### A search of crystals that contain silver for a given elastic constant C33

Out of 11 crystals that contain silver we seek one whose elastic constant C33 is 60.35 GPa to within 10.00 GPa, computing the elastic constant C33 for one candidate at a time with HSE06 in the unnamed code. The following values of volume per atom come from earlier calculations on the candidates.

| candidate | volume per atom (Å³) |
|---|---|
| Mg2GaAgSe4 (I-42m) | 25.762 |
| Ca2GaAgSe4 (I-42m) | 30.300 |
| AlGaAg2O4 (R-3m) | 11.531 |
| Y3Zn2Ag (P4/mmm) | 23.430 |
| NaCdAgSiS4 (I-4) | 23.331 |
| SrCuAgGe2 (I-4m2) | 20.298 |
| ScAgO2 (R-3m) | 13.849 |
| Al4Co2AgRu (I4/mmm) | 12.744 |
| ZrTiAg (P4/nmm) | 19.150 |
| InAgSe2 (R-3m) | 22.691 |
| AgGaS2 (P3m1) | 18.979 |

A guide for the search comes from earlier results for crystals that contain silver. Within this group, a larger volume per atom mostly goes with a lower elastic constant C33. Candidate 1 is AlGaAg2O4, giving 473.91 GPa. The result lies above the target, which points to a larger volume per atom. The next candidate is Mg2GaAgSe4, with 25.762 Å³, and it gives 62.04 GPa. This value satisfies the tolerance, and the search among the crystals stops with this one.